At which strain along [001] under uniaxial stress does the volume per atom of Ag3AsS3 (C2/c) come to 21.666 Å³, within 0.009 Å³? This is determined below with r2SCAN in VASP. The settings considered here are restricted to -3, -2, -1 and 0 %.

Starting at 0 %, the calculation gives 21.729 Å³.

It is known that stretching a crystal usually gives it more volume. With the current value too high, the calculation was therefore repeated at -2 %, which yielded 21.607 Å³.

A linear estimate from the last two runs places the target near -1.0 %. The closest setting available is -1 %, and it yields 21.662 Å³.

With this value, the target of 21.666 Å³ is met within the tolerance, so the search was ended after three runs.